Strain along [100] under uniaxial stress required for a target minimum direct gap of La3NbO7 (Cmcm)

The strain along [100] under uniaxial stress is sought at which La3NbO7 (Cmcm) has a minimum direct gap of 3.052 eV within 0.010 eV. Each run is a PBE calculation in Quantum ESPRESSO 7.5. Calculations are available only at -4.5, -3, -1.5 and 0 %.

First run: 0 %, with 3.093 eV. With the first run at an extreme setting giving too high a value, the search can continue on one side only. It continues with -1.5 %, which gives 3.089 eV. The last step fell short in the right direction, so -4.5 %, further on, comes next: 2.947 eV. The target lies between the results at -4.5 % and -1.5 %, so the next run is at -3 %, between them. It gives 3.029 eV. Between the neighbouring settings -3 % and -1.5 %, the results pass the target 3.052 eV without either coming within the tolerance. Setting -3 % comes closest, with 3.029 eV. By linear interpolation the target would be reached at about -2.4 %.